The question here is at which strain along [111] under uniaxial stress the transverse strain of TiW (CsCl type) reaches 0.89 %, within 0.09 %. Calculations with RPBE in GPAW answer it. Keep in mind that we can only run the calculations at -2.4, -1.2, +1.2 and +2.4 %, so the answer has to be one of those settings.

I started at -1.2 %, which gives 0.45 %.

The current result is too low, and a crystal that is stretched in one direction usually shrinks across it. Putting those two together, the next setting to try was -2.4 %. It gave 0.95 %.

This is close enough to the target of 0.89 %, and the search ends after two runs.

An interpolation between the runs puts exactly 0.89 % at about -2.26 %.